# Finding the thickness of a film with (110) faces that gives Li2BrCl (P4/mmm) a chosen ionisation energy

Our question concerns Li2BrCl (P4/mmm): which thickness of a film with (110) faces yields an ionisation energy of 6.951 eV within 0.006 eV? We proceed by running TPSS calculations in VASP 6.6.1. Before these calculations, the structures were relaxed using PBE, which is not the method used for the values here. Since calculations could be done at 5.3, 10.7, 16 and 21.4 Å only, the question must be answered among these values.

A first calculation at 5.3 Å yields 7.057 eV. Too high at the outermost setting: the remaining candidates all lie on one side. Moving to 16 Å, we obtain 6.947 eV. We have thus reached 6.951 eV within the tolerance, and the search finishes here.